Among 12 crystals that contain germanium, we seek one whose minimum direct gap is 3.111 eV, within 0.100 eV. Calculations with PBE in VASP 6.6.1 check the candidates one at a time. The mean atomic mass of every candidate is already known. The table lists it.

```
candidate             mean atomic mass (u)
ZrSi2Ge2SnN8 (Pm)                     37.4
Cd2SiGeN4 (Pc)                        47.7
Si7Ge (P-4m2)                         33.7
AlInSiGeO7 (P1)                       32.2
RuGe (zinc blende)                    86.8
Si6GeC7 (R3m)                         23.2
Ge5SnTe4Se2 (Cm)                      95.9
Li2WGeO6 (R-3)                        36.6
Ge6Te3Se2S (C2/m)                     84.0
GePN3 (Amm2)                          29.1
Mg2WGeO6 (R3)                         40.1
Mg2Ge (antifluorite)                  40.4
```

Earlier results for crystals that contain germanium show a pattern. Those with a higher mean atomic mass mostly have a smaller minimum direct gap. This guides the choice of the next candidate.

First up is Ge5SnTe4Se2, with a minimum direct gap of 0.622 eV. That falls short. Next is Li2WGeO6, whose mean atomic mass is lower at 36.6 u. The calculation yields 3.074 eV. This crystal is the one that was sought, and the search stops.